This search looks for the thickness of a film with (001) faces that gives KCl (rock salt) a band gap of 6.248 eV, within 0.004 eV. All runs use HSE06 in VASP. These calculations start from structures that had already been relaxed with PBEsol. Only a fixed set of settings is available for runs, namely 6.2, 9.4, 12.5 and 15.6 Å.

Our first run is at 9.4 Å, with a result of 6.190 eV.

That falls short of the target. To see which way to go we need a second run, at 15.6 Å, and it gives 6.247 eV. With 6.247 eV at 15.6 Å, we are within range of 6.248 eV. The search needed two runs.